# Finding the pressure that gives ZrSi2O6 (C222) a chosen lattice parameter a

The task here is to find the pressure that brings the lattice parameter a of ZrSi2O6 (C222) to 5.0801 Å, with a tolerance of 0.0050 Å. The answer comes from calculations with rigid-ion Morse using LAMMPS. Calculations are available only at the following settings: 0, 2, 4 and 8 GPa.

A first run at 0 GPa yields 5.1378 Å.

The value so far is too high. Since pressure usually shortens the lattice parameters, the next setting should lie on the side this indicates, so we try 2 GPa. It gives 5.1071 Å.

If we draw a straight line through the last two results, it meets the target near 3.8 GPa. We run at 4 GPa, the closest setting available, and obtain 5.0818 Å.

This lies close enough to the target, and we stop here.